### Crystals that contain indium: identification of a crystal with a specified formation energy

Target: formation energy of −0.41 eV/atom, within 0.09 eV/atom, among 13 crystals that contain indium. Method PBE, program Quantum ESPRESSO 7.5, one candidate per run.

Known mean atomic masses of the candidates:

```
candidate   structure  mean atomic mass (u)
ScGaInN3         P3m1                  45.3
CsInPb2F6          R3                  77.6
GaIn2BP4        P-4m2                  54.3
ScAlIn2O6       P-6m2                  39.8
AlGa2In2N5     C222_1                  46.6
In4SbAs3        P-43m                 100.7
In4SbAs2P          Pm                  95.2
ZnInAg6        P4/mmm                 103.4
Ga2In3As5          Cm                  85.9
In6AsP5          P3m1                  76.6
Ga4In2As5P         Pm                  76.2
ZnIn4GeN6          Cm                  56.8
CrInFeO4          R3m                  41.0
```

In earlier results for crystals that contain indium, the formation energy is mostly higher where the mean atomic mass is higher. This was taken as a guide for the search among crystals that contain indium. The search begins with ZnIn4GeN6, which gives 0.03 eV/atom. The value exceeds the target. A lower mean atomic mass is chosen, that of ScGaInN3 (45.3 u), giving −0.49 eV/atom. This crystal is the one sought, and the search ends here.